At which share of Ga replaced by Al does the Young's modulus of ScGa3In2N6 (Cm) come to 169.6 GPa, within 0.6 GPa? Calculations with PBE in the unnamed plane-wave code answer the question. A run is possible at 0, 33.3, 66.7 and 100 %, and at no setting in between or beyond.

Starting at 33.3 %, the calculation gives 173.8 GPa. Since the value is too high and one run gives no direction, the next run goes to 0 %. It returns 169.9 GPa. This value falls within the tolerance of the target, so the search ends here after two runs.